Search among crystals of four elements for a given Debye temperature

Target: Debye temperature of 471 K, within 10 K, among 13 crystals of four elements. Method PET-OMat-S, program UPET, one candidate per run.

For reference, the mean nearest-neighbour distance of each candidate, known from previous calculations, is tabulated here.

| candidate | structure | mean nearest-neighbour distance (Å) |
|---|---|---|
| MnCoPdPt | Pmmm | 2.685 |
| InAu2PdSb | P3m1 | 2.787 |
| CoAgAu4Sn6 | P3m1 | 2.764 |
| Cu2B2Te3S | C2 | 2.169 |
| K3BaSe2Br | P4/mmm | 3.289 |
| Al5GaAs5P | Pmm2 | 2.450 |
| Ta4NbCrC4 | C2/m | 2.155 |
| Al2GaIn2N5 | R3m | 1.966 |
| Cd6Te3SeS2 | P31m | 2.667 |
| AlTlAsP | Pmm2 | 2.492 |
| Mg4BeCdTe6 | Cm | 2.672 |
| Li2TaCo3O8 | R-3m | 1.933 |
| YScGa2N4 | Pm | 2.022 |

For crystals of four elements, a larger mean nearest-neighbour distance has mostly been found together with a lower Debye temperature in earlier results. The next candidate was selected on this basis.

The first candidate is CoAgAu4Sn6. Its Debye temperature comes out as 166 K. Below target, hence a candidate with a smaller mean nearest-neighbour distance: Al2GaIn2N5 (mean nearest-neighbour distance 1.966 Å) gives 555 K. The target corresponds, by a straight line through the two latest results, to a mean nearest-neighbour distance of about 2.138 Å. Ta4NbCrC4 is closest at 2.155 Å. It gives 471 K. With this result the search ends, since this crystal is the one being looked for.